### A crystal with a chosen formation energy among crystals that contain tantalum

Among 15 crystals that contain tantalum, we look for one with a formation energy of -0.923 eV/atom, within 0.090 eV/atom. Each candidate is calculated in turn with PBE in Quantum ESPRESSO.

The candidates and their mean nearest-neighbour distances, as found in earlier calculations, are these:

```
candidate    structure  mean nearest-neighbour distance (Å)
Ta3CN2            Amm2                                2.101
Zr4Ti3TaSi8         Pm                                2.546
TaAl7Rh3W         P312                                2.669
HfTa3C4           Pmmm                                2.244
Ta2Cd2O7         Fd-3m                                2.063
Ta6AuSb           Pm-3                                2.709
Ta2NbN3            P-6                                2.089
ZrTaC2          P4/mmm                                2.281
Li2TaCo3O8        R-3m                                1.930
TaW2N3           P-6m2                                2.210
TaNbCu2O6           R3                                2.002
Ta2Cr3CN4         P3m1                                2.093
TaSbO5            I4mm                                1.909
TaSi3Ge4         P-43m                                2.463
Sr2TaGaO6         C2/m                                2.108
```

Previous work on crystals that contain tantalum shows that their mean nearest-neighbour distances and formation energies mostly increase together, which guides the selection.

First comes TaSbO5, whose formation energy is -1.847 eV/atom. To raise the result, we choose TaW2N3, whose mean nearest-neighbour distance of 2.210 Å is larger. The calculation gives -0.417 eV/atom. Based on a straight line through the last two values, the target lies at a mean nearest-neighbour distance of approximately 2.103 Å. The closest candidate not yet calculated is Ta3CN2, at 2.101 Å, and its result is -0.902 eV/atom. The search stops here, since this crystal meets the requirement. It took three runs.